Aim: find the share of Ti replaced by Zr at which TiNiSn (half-Heusler) has an entropy at 298 K of 29.4 J/(K·mol of atoms) (tolerance 0.1 J/(K·mol of atoms)). Method: PBEsol, run in VASP. Possible settings for the runs: 0, 25, 50, 75 and 100 % only.

First run at 75 %: 30.6 J/(K·mol of atoms). Result above target, direction not yet known. A further run at 50 % gives 30.1 J/(K·mol of atoms). Drawing a straight line through the last two points puts the target near 15 %. The closest setting on offer is 25 %. Result: 29.4 J/(K·mol of atoms). That meets the target of 29.4 J/(K·mol of atoms) within tolerance. No further runs needed.